Let's search 11 crystals of three elements for one whose mean nearest-neighbour distance comes to 2.4761 Å, within 0.0300 Å, calculating one candidate at a time with PET-OMat-S in UPET. The table gives the mean atomic mass for all the candidates, known beforehand.

| candidate | structure | mean atomic mass (u) |
|---|---|---|
| V3Al2N | P4_132 | 37 |
| Al5CoRh4 | P4/m | 61 |
| MgCd3Te4 | P-43m | 109 |
| ZrVSe4 | P4/mmm | 76 |
| FeCoNi6 | Fm-3m | 58 |
| Co2Cu4Ag | C2/m | 69 |
| Mg2CdN2 | P-3m1 | 38 |
| AlIn3As4 | P-43m | 84 |
| FeCo2S4 | C2/m | 43 |
| GeSn2Te3 | P-3m1 | 115 |
| In3Ni2Au | Cmmm | 110 |

Because earlier results for crystals of three elements show a higher mean atomic mass mostly paired with a larger mean nearest-neighbour distance, the mean atomic mass guides which candidate to try.

The search opens with ZrVSe4, with a mean nearest-neighbour distance of 2.7575 Å. That is too high, so a crystal with a lower mean atomic mass comes next: FeCo2S4, with a mean atomic mass of 43 u. It gives 2.2356 Å. A linear estimate from the last two results suggests a mean atomic mass of roughly 58 u. The nearest remaining candidate is FeCoNi6, with 58 u, and it gives 2.4872 Å. This is the crystal that meets 2.4761 Å, and we stop.